At what strain along [001] under uniaxial stress does the volume per atom of HfC (rock salt) reach 12.57 Å³, to within 0.01 Å³? We answer this with calculations using MACE-MPA-0 in MACE 0.3.16. The set of available settings is limited to -3, -2, -1 and 0 %.

We start at -2 %, which gives 12.43 Å³. At this stage the value is too low. We know that stretching a crystal usually gives it more volume, so we move to 0 % and obtain 12.57 Å³. The target of 12.57 Å³ is met within the tolerance, and the search ends here.